Question: which of 9 crystals of the Cu3Au type has a longitudinal speed of sound of 4.526 km/s, within 0.100 km/s? Method: r2SCAN in GPAW 26.7.0, one candidate per run. Below is the mean nearest-neighbour distance for every candidate. These values were calculated earlier.

```
candidate  mean nearest-neighbour distance (Å)
TiNi3                                    2.528
FeNi3                                    2.489
YIn3                                     3.256
Mg3P                                     2.983
YGa3                                     2.998
YTl3                                     3.337
GaRu3                                    2.691
YAl3                                     3.001
Mg3Sb                                    3.164
```

Within crystals of the Cu3Au type, the longitudinal speed of sound is mostly lower where the mean nearest-neighbour distance is larger. Earlier results show this trend. It guides which candidate comes next.

The first candidate is GaRu3. Its longitudinal speed of sound comes out at 5.398 km/s. The result is above the target. The next candidate should have a larger mean nearest-neighbour distance. YGa3, at 2.998 Å, gives 4.524 km/s. The crystal meets the target. No further candidates are needed.